The aim is to find the strain along [001] under uniaxial stress that brings the transverse strain of ZnNiCu2 (P4/mmm) to -1.12 %, to within 0.10 %. Calculations use PBEsol in VASP. Only the settings -3, -1.5, +1.5 and +3 % are available for runs.

At -3 %, the first result is 1.22 %. It is known that a crystal that is stretched in one direction usually shrinks across it. As the current value is too high, the search moves to +1.5 % and obtains -0.54 %.

Drawing a straight line through the last two points puts the target near +3.0 %. We run the closest available setting, +3 %, and get -1.06 %. Since this falls within the tolerance, no further run is needed.